# Locating the biaxial strain in the (0001) plane at which LiPtF6 (R-3) attains a required volume per atom

We sought the biaxial strain in the (0001) plane at which the volume per atom of LiPtF6 (R-3) reaches 12.496 Å³, within 0.020 Å³, using PBEsol calculations in VASP. Runs are available at -0.75, 0, +0.75 and +1.5 % and at no other settings.

The first run, at +0.75 %, gives 12.366 Å³. Because stretching a crystal usually gives it more volume, a result that is too low points towards +1.5 %. The calculation at that setting gives 12.498 Å³. This lies within the tolerance, and the search ends here. Exactly 12.496 Å³ would be expected near +1.489 %, as estimated by interpolation between the runs.